The question is which biaxial strain in the (001) plane gives SiGe (zinc blende) a mean nearest-neighbour distance of 2.390 Å, to within 0.001 Å. I answered it with LDA calculations in the unnamed plane-wave code. Runs are only available at -1, -0.5, 0, +0.5 and +1 %.

The first run, at 0 %, gives 2.380 Å. So far the result is too low. Because stretching a crystal usually moves its atoms apart, the setting moves to +0.5 %, which gives 2.385 Å.

The last two runs, joined by a straight line, put the target near +1.00 %. The closest available, +1 %, gives 2.390 Å. That is close enough, so the search stops after three runs.